Solving for share of Pt replaced by Pd: the band gap of Pt3SeS5 (single layer)

For Pt3SeS5 (single layer), we search for the share of Pt replaced by Pd at which the band gap equals 1.17 eV within 0.03 eV. All runs use PBE in GPAW. The calculations start from structures already relaxed with PBEsol. Only 0, 33.3, 66.7 and 100 % are available as settings for the runs.

We begin with 66.7 %. The result is 1.31 eV. This exceeds the target, and one point cannot tell the direction. A second run at 33.3 % gives 1.42 eV.

The last step went the wrong way, so we try 100 %, on the other side. It gives 1.18 eV. With this run the target 1.17 eV is met within the tolerance. The search is complete after three runs.